**WMoSe4 (P-6m2): biaxial strain in the (0001) plane required for a target volume per atom**

The biaxial strain in the (0001) plane is sought at which WMoSe4 (P-6m2) has a volume per atom of 19.743 Å³, within 0.060 Å³, using calculations with PBE+D3(BJ) in GPAW 26.7.0. Calculations are available only at 0, +1.2, +2.4 and +3.6 %.

Starting at +2.4 %, the result is 20.510 Å³. The result is too high, and because stretching a crystal usually gives it more volume, the search moves to +1.2 %, where the value is 20.123 Å³. Drawn through the last two runs, a straight line meets the target at about 0.0 %. The next run is at 0 %, the nearest setting, and gives 19.741 Å³. This lies within the tolerance, and the search ends after three runs.